Among 13 crystals that contain sulfur, one with a mean nearest-neighbour distance of 2.67 Å (tolerance 0.02 Å) is sought. Each candidate is calculated in turn with rev-vdW-DF2 in VASP.

Each candidate's mean atomic mass is known beforehand and given below.

```
candidate	mean atomic mass (u)
PtSnS4 (C2/m)	73.7
VW3SeS7 (P3m1)	75.5
Ge7SnTeSe5S2 (Pm)	75.9
SrSiS2F2 (Pmn2_1)	36.3
NbReTe2S2 (Pmn2_1)	99.7
Bi3SbSe4S2 (Cm)	112.9
TlNi2S2 (I4/mmm)	77.2
Y4MgZnS8 (F-43m)	50.1
ReSnTe2S2 (P3m1)	104.0
ReSeS (P-3m1)	99.1
WSn4Se8S2 (P3m1)	90.3
Bi6Te3Se2S4 (Cm)	128.2
ZrHfTaS6 (Cm)	71.4
```

In earlier results for crystals that contain sulfur, mean atomic masses and mean nearest-neighbour distances mostly rise together, a higher mean atomic mass going with a larger mean nearest-neighbour distance. This guides the choice.

For Bi6Te3Se2S4, tried first, the mean nearest-neighbour distance comes out at 2.88 Å. Too high, hence ReSnTe2S2, with mean atomic mass 104.0 u, which is lower. It gives 2.83 Å. The result is too high. WSn4Se8S2, with the lower mean atomic mass of 90.3 u, follows and gives 2.66 Å. The result meets 2.67 Å within the tolerance, and this crystal is the one looked for.